The task is to find, among 8 crystals of space group P1, a crystal whose band gap is 3.71 eV to within 0.20 eV. Each candidate is calculated in turn with HSEsol, using the unnamed code. The crystal structures used here had been relaxed beforehand with PBEsol. Below you find the mean atomic mass of each candidate, taken as known before the search starts.

| candidate | mean atomic mass (u) |
|---|---|
| SiGe2SnO8 | 35.0 |
| YScSiGeO7 | 31.5 |
| ScAlGa4In2O12 | 38.6 |
| Zn6Te2Se3S | 76.4 |
| Ti2Si3SnO12 | 27.3 |
| ScAlGa4In2Se12 | 76.4 |
| ScAlGa4In2S12 | 48.3 |
| Li2H6SeSO10 | 14.5 |

The choice of candidates is guided by earlier results for crystals of space group P1, in which a higher mean atomic mass mostly comes with a smaller band gap.

Our first choice is Li2H6SeSO10. Its band gap is 6.06 eV. Too high. A crystal with a higher mean atomic mass should bring us closer, so we try ScAlGa4In2O12 with 38.6 u, which gives 3.80 eV. With this result the search is over, because this crystal is the one being sought.